# Setting the lattice thermal conductivity at 300 K of SrS (rock salt) through the strain along [111] under uniaxial stress

At what strain along [111] under uniaxial stress does SrS (rock salt) reach a lattice thermal conductivity at 300 K of 12.0 W/(m K), to within 0.1 W/(m K)? I run PBEsol calculations in VASP to answer that. I can run the calculations at -1.2, 0, +1.2 and +2.4 % and at no other settings.

At 0 %, the first run comes out at 12.4 W/(m K). The value is too high. With only one run I cannot tell the direction, so I try -1.2 % next and get 12.8 W/(m K). Going by a straight line through the last two points, the target lies at about +1.2 %. So I take +1.2 %, the nearest setting, which gives 12.0 W/(m K). It falls within the tolerance, which ends the search after three runs.